# Ti2TaNbAl12 (Pmmm): setting the mean nearest-neighbour distance by strain along [100] under uniaxial stress

At which strain along [100] under uniaxial stress does the mean nearest-neighbour distance of Ti2TaNbAl12 (Pmmm) reach 2.7137 Å, within 0.0005 Å? We answer this with SevenNet-l3i5 calculations in SevenNet 0.13.0. The calculations can be run at -2, -1, 0, +1 and +2 % and at no other settings.

The first run, at 0 %, gives 2.7183 Å.
The value so far is too high. Since stretching a crystal usually moves its atoms apart, the next setting is −2 %, which gives 2.7129 Å.
With the target between −2 % and 0 %, −1 % is the next setting. The result is 2.7153 Å.
Neither −2 % nor −1 % gives a result within the tolerance, although the target 2.7137 Å lies between them and no setting lies in between. Of the two, −2 % is closer, with 2.7129 Å. A linear estimate places the target at about −1.7 %.